## Finding the biaxial strain in the (001) plane that gives In8As5P3 (Pm) the wanted volume per atom

The volume per atom of In8As5P3 (Pm) should come to 26.60 Å³, within 0.07 Å³. I searched for the biaxial strain in the (001) plane that does this, using PBEsol in VASP. The calculations can only be done at -2, -1, 0, +1 and +2 %, so those are the values to pick from.

I started at 0 %. That gave 27.17 Å³. The value is too high. From physics, stretching a crystal usually gives it more volume. So the next run uses -1 %. The result is 26.80 Å³.

A straight line through the two latest results hits the target near -1.5 %. The nearest setting is -2 %, and there the result was 26.43 Å³. I could not reach 26.60 Å³. The neighbouring settings -2 % and -1 % bracket it, but both results are outside the tolerance. -2 % is closest, with 26.43 Å³. A straight line between them crosses the target near -1.5 %.